We search 14 crystals that contain lanthanum for one with a formation energy of -1.102 eV/atom. A deviation of up to 0.100 eV/atom is accepted. Each candidate is calculated in turn with MACE-MPA-0 in MACE 0.3.16. For each candidate, earlier calculations provide the volume per atom. The table collects these values.

| candidate | structure | volume per atom (Å³) |
|---|---|---|
| La2ScAl3O9 | Cmmm | 10.61 |
| LaSe | rock salt | 28.38 |
| La2AlGaS6 | C2/m | 21.21 |
| LaYSc2O6 | I-42m | 13.02 |
| LaYTa2O8 | C2 | 13.35 |
| NaLaZr2O6 | Pmma | 13.93 |
| La2AgIrSb2 | R3m | 27.88 |
| LaMo6Se8 | R-3 | 21.54 |
| La3YO6 | P3m1 | 15.88 |
| Cs2La2Sb2O | Imm2 | 34.50 |
| LaRhSn | P-62m | 23.32 |
| Ba2LaAg3O7 | Pmmm | 16.40 |
| La3Y3TaNbSe14 | P1 | 26.98 |
| La3AlN | Pm-3m | 25.90 |

Earlier results for crystals that contain lanthanum help here. In them, volume per atom and formation energy mostly increase together. The choice of candidate follows from this.

1. The search begins with La3Y3TaNbSe14, which gives -1.473 eV/atom.
2. The value is too low. We therefore choose a crystal with a larger volume per atom. That crystal is LaSe, with 28.38 Å³. It gives -2.012 eV/atom.
3. The value for LaSe went away from the target. This contradicts the rule of thumb. The volume per atom is only part of the picture. The search goes on from here. Since the result is too low, the next candidate has a larger volume per atom. It is Cs2La2Sb2O, whose volume per atom is 34.50 Å³. The calculation gives -1.111 eV/atom.

This is within the tolerance of the target. This crystal is the one we were looking for.